Among 10 crystals of space group R3, a crystal with a band gap of 2.071 eV, to within 0.100 eV, was sought. Candidates were calculated one after another with LDA, using CP2K. The crystal structures had been relaxed beforehand with PBEsol. Values of the mean atomic mass, already known for every candidate, are given in the table below.

| candidate | mean atomic mass (u) |
|---|---|
| Sc3AlO6 | 25.78 |
| Al2Ga3InN6 | 38.50 |
| Sc3InO6 | 34.57 |
| TiCuSn2O6 | 44.48 |
| Y2GaInO6 | 45.83 |
| YIn3O6 | 52.94 |
| AlGaBi2O6 | 61.07 |
| ZrTiCd2O6 | 45.99 |
| Al3GaO6 | 24.67 |
| ScAlO3 | 23.99 |

Among crystals of space group R3, a higher mean atomic mass had been found mostly to go with a smaller band gap in earlier results. The search made use of this trend. For Y2GaInO6, the first candidate, the calculated band gap was 2.726 eV. To lower the result, a candidate with a higher mean atomic mass was selected, namely YIn3O6 (52.94 u). It gave 1.905 eV. To raise the result, a candidate with a lower mean atomic mass was selected, namely ZrTiCd2O6 (45.99 u). It gave 2.138 eV. This result identified the crystal that had been sought, after three runs.